Search over the share of Si replaced by Ge for a target lattice parameter a of Si3N4 (Fd-3m)

For Si3N4 (Fd-3m), the share of Si replaced by Ge giving a lattice parameter a of 7.8303 Å (within 0.0300 Å) is determined by a series of PBEsol runs in Quantum ESPRESSO 7.5. Calculations are available for 0, 33.3, 66.7, 83.3 and 100 % only.

At 100 %, the first run yields 8.2329 Å. Since the value at the extreme setting was already too high, the search is limited to the settings on one side. 66.7 % is tried next and gives 8.0672 Å. From the last two runs, a straight line suggests about 19 %. The closest setting available is 33.3 %, which yields 7.8964 Å. The change was in the right direction but too small. A run further on, at 0 %, gives 7.7456 Å. The search ends without a match. Between the adjacent settings 0 % and 33.3 % the target of 7.8303 Å is crossed, but both results are outside the tolerance. The nearest is 33.3 % with 7.8964 Å, and interpolation suggests about 19 %.

Each run described above is listed in the table, in order of execution.

```
share replaced (%)   a (Å)
100                 8.2329
66.7                8.0672
33.3                7.8964
0                   7.7456
```